The question is at which pressure the lattice parameter b of Y2AlIn2N5 (Imm2) reaches 4.7430 Å, within 0.0040 Å. It is answered by calculations with PET-MAD-S 1.6 in UPET. At settings other than 0, 3, 6 and 9 GPa, no runs could be done.

At 0 GPa, the first calculation yields 4.7752 Å. The current result is too high, and pressure usually shortens the lattice parameters. This fixes the side on which the next setting is chosen. At 6 GPa the calculation gives 4.7164 Å.

A linear estimate from the last two results places the target near 3.3 GPa. The run is made at 3 GPa, the closest available setting, and yields 4.7443 Å. This lies within the tolerance, and the search ends after three runs.